## Searching crystals of four elements for a target transverse speed of sound

The task is to find, among 11 crystals of four elements, one with a transverse speed of sound of 1.90 km/s, to within 0.07 km/s. Each candidate needs its own PET-MAD-S 1.6 calculation in UPET 0.3.1.

You start from the known mean atomic masses of the candidates, listed below.

| candidate | mean atomic mass (u) |
|---|---|
| Al2Ga2SbAs3 (R3m) | 67 |
| Al2In2Se5S (C2) | 71 |
| In2AuSn2Sb (R3m) | 131 |
| Si2Ge2SnC (Cm) | 55 |
| TiTa2NbC4 (P2/m) | 69 |
| MgZnTeSe (Pmm2) | 74 |
| Mg2AlAgS4 (Ama2) | 39 |
| NaLiSn4As4 (P2/m) | 80 |
| ZrTiSi2Ge2 (F222) | 57 |
| CdSnTeSe (P4/mmm) | 109 |
| VWCS (R3m) | 70 |

For crystals of four elements, previous calculations show that mean atomic mass and transverse speed of sound mostly move in opposite directions. A higher mean atomic mass thus points to a lower transverse speed of sound, and we choose accordingly.

1. You start with VWCS, which gives 2.75 km/s.
2. To bring the value down, you take NaLiSn4As4, with a higher mean atomic mass (80 u), and obtain 1.87 km/s.

That matches the target of 1.90 km/s, and the search ends after two runs.